The question is which pressure gives CaTi2PbO6 (P4/mmm) a density of 6.036 g/cm³, allowing 0.010 g/cm³. It is settled by CHGNet 0.3.0 calculations in the chgnet package. The data cover the settings 0, 2, 4 and 8 GPa and no others.

A first calculation at 0 GPa returns 6.002 g/cm³. The value so far is too low. Since pressure raises the density, the next setting is 4 GPa, on the side this points to. It gives 6.142 g/cm³. Between 0 GPa and 4 GPa the target must be crossed. At 2 GPa, in that interval, the result is 6.074 g/cm³. The target of 6.036 g/cm³ lies between the results for the neighbouring settings 0 GPa and 2 GPa, but neither result is within the tolerance. The closest is 0 GPa, with 6.002 g/cm³. A straight line between the two results reaches the target at about 0.9 GPa.